# Tuning the mean nearest-neighbour distance of AgIrW2 (Pmm2) by pressure

Target: a mean nearest-neighbour distance of 2.779 Å ± 0.002 Å for AgIrW2 (Pmm2). Parameter varied: pressure. Method: PBE, Quantum ESPRESSO 7.5. Calculations can be carried out at the following settings only: 0, 3, 6 and 12 GPa.

Starting at 12 GPa, the calculation yields 2.746 Å. At this stage the result is too low, and pressure usually brings the atoms closer together. Setting 6 GPa is therefore run next. It gives 2.762 Å. The last two runs, joined by a straight line, place the target at about -0.4 GPa. At 0 GPa, the nearest setting available, the result is 2.780 Å. The value is within the tolerance, which ends the search after three runs.